We search 11 crystals of four elements for a density of 4.275 g/cm³, within 0.060 g/cm³, calculating one candidate after another with BLYP+D3(BJ) as implemented in SIESTA 5.4.2.

For guidance, the table below gives the known mean atomic mass of every candidate.

| candidate | structure | mean atomic mass (u) |
|---|---|---|
| In6SbAs4P | Cm | 95.11 |
| Cd3TeSeS | Imm2 | 95.98 |
| Mg2ZnCdSe4 | P3m1 | 67.79 |
| Mg2SiGeO6 | R3 | 24.53 |
| AlGa3TlP5 | R3m | 59.54 |
| AlInBiAs | Pmm2 | 106.43 |
| AlIn3SbP3 | Aem2 | 73.27 |
| Sr6SiGeO2 | Imm2 | 65.84 |
| Sr6GeCO2 | Imm2 | 64.24 |
| Mg2ZnCdTe4 | P3m1 | 92.10 |
| AlGa3TlN5 | R3m | 51.06 |

The choice is guided by earlier results for crystals of four elements: those whose mean atomic mass is higher mostly have a density that is higher.

We begin with AlIn3SbP3, whose density comes out as 4.565 g/cm³.

That is too high, so we turn to a crystal with a lower mean atomic mass: Sr6GeCO2, whose mean atomic mass is 64.24 u. It gives 4.521 g/cm³.

Since the result is above the target, the next candidate should have a lower mean atomic mass. We pick AlGa3TlP5 (59.54 u), which gives 4.509 g/cm³.

The last result is too high, which points to a crystal with a lower mean atomic mass. For AlGa3TlN5, with 51.06 u, we get 6.678 g/cm³.

The outcome for AlGa3TlN5 runs against the rule of thumb, so the mean atomic mass cannot be all that matters. We proceed with the remaining candidates. Since the result is above the target, the next candidate should have a lower mean atomic mass. We pick Mg2SiGeO6 (24.53 u), which gives 4.292 g/cm³.

This crystal fits the target of 4.275 g/cm³, which ends the search.